The question here is which of 8 crystals of space group C2/m has an effective hole mass of 0.496 mₑ, to within 0.080 mₑ. I calculated the effective hole mass of the candidates one after another with HSE06, using the unnamed plane-wave code.

The minimum direct gap of every candidate is known from earlier calculations and is given in the following table.

```
candidate,minimum direct gap (eV)
Ba2Na4SrCaBi4,0.51
MgAs2O6,4.85
Sc2Al2InN5,3.24
Ca5SeS4,3.70
MgSb2O6,3.31
MgNb2O6,5.63
Ba5SeS4,3.16
Y2Sc2InN5,2.17
```

The choice of candidates was guided by earlier results for crystals of space group C2/m, in which a larger minimum direct gap was mostly accompanied by a larger effective hole mass.

The first candidate was Ba5SeS4, for which I obtained an effective hole mass of 0.592 mₑ.

With the result too high, I selected Y2Sc2InN5, which has a smaller minimum direct gap of 2.17 eV. It yielded 0.574 mₑ.

This matches the target of 0.496 mₑ within the tolerance, so the search ended here after two runs.